So, for TaCo2Rh (P4/mmm), we're looking for the biaxial strain in the (100) plane where the volume per atom comes out at 12.13 Å³, within 0.02 Å³. Each run is a PBEsol calculation in VASP. Before guessing, remember that the setting can only be -3, -2, -1 and 0 %, because those are the runs we are able to do.

We start at 0 % and get 12.50 Å³.
We are too high at this point. The physics helps here: stretching a crystal usually gives it more volume. So we move to -2 %, and that gives 12.24 Å³.
A linear estimate from the last two runs points to about -2.8 %. Taking the nearest available setting, -3 %, we get 12.12 Å³.
This one meets the target, since -3 % gives 12.12 Å³, and we needed three runs to get there.